The target is a density of 10.9 g/cm³ for CuAg2Sn (P3m1), with an accepted deviation of 0.1 g/cm³. The required pressure is found from a series of PBEsol calculations in VASP 6.6.1. Only the settings 0, 5, 10 and 20 GPa are available for runs.

At 5 GPa, a value of 9.9 g/cm³ is obtained in the first run.

The next setting is 10 GPa, since the value so far is too low and pressure raises the density. The run with 10 GPa returns 10.3 g/cm³.

From a linear estimate based on the last two results, the target is expected near 17.5 GPa. The closest setting that can be used is 20 GPa, where 10.9 g/cm³ is obtained.

This result is accepted as within the tolerance, and the search is concluded.